Which biaxial strain in the (100) plane gives the density we want for HfPt2TeSe3S2 (Cm)

The question for this entry: at which biaxial strain in the (100) plane does the density of HfPt2TeSe3S2 (Cm) reach 7.89 g/cm³, within 0.01 g/cm³? We answer it with r2SCAN calculations in VASP. Calculations can be done at -2.4, -1.6, -0.8 and 0 %, and at no other setting.

Starting point: -0.8 %, which gives 7.69 g/cm³. The value so far is too low. Since stretching a crystal usually lowers its density, the next setting to try is -2.4 %, which gives 7.89 g/cm³. That is within the tolerance, so the search ends here.